Finding a crystal of a chosen transverse speed of sound among crystals of four elements

A search is made among 9 crystals of four elements for a transverse speed of sound of 3.13 km/s, within 0.05 km/s. One candidate at a time is calculated, with MACE-MPA-0 in MACE. The mean atomic mass of each candidate is already known and is listed below.

| candidate | structure | mean atomic mass (u) |
|---|---|---|
| NbWSiC | P4/mmm | 79.2 |
| Al2Ga3InP6 | C2 | 47.0 |
| TaPbAsO6 | P312 | 62.1 |
| Mg2SiGeO6 | C2/m | 24.5 |
| Zn5CdTeS5 | P3m1 | 60.6 |
| CaMgNb2P4 | P4/mmm | 46.8 |
| ScAl2BiO6 | P-3m1 | 40.4 |
| CaCdC2O6 | P2_1/c | 27.3 |
| AlAg2BS4 | I-4 | 47.7 |

Among crystals of four elements, a higher mean atomic mass has mostly gone with a lower transverse speed of sound in earlier results. The choice is guided by this.

CaMgNb2P4 is calculated first. Its transverse speed of sound comes out as 3.53 km/s.

The result is too high, so a crystal with a higher mean atomic mass is taken next: Zn5CdTeS5, with 60.6 u. It gives 2.12 km/s.

The last two results, joined by a straight line, point to a mean atomic mass of about 50.7 u. Nearest among those left is AlAg2BS4 (47.7 u), which gives 2.33 km/s.

Since the last value falls short of the target, a candidate with a lower mean atomic mass is chosen. Al2Ga3InP6 (47.0 u) gives 3.40 km/s.

The search ends without a match. From the results so far and the rule of the search, the wanted crystal should have a mean atomic mass between 47.0 u and 47.7 u, but none of the untried candidates falls in that range. The closest result was that of Al2Ga3InP6, at 3.40 km/s.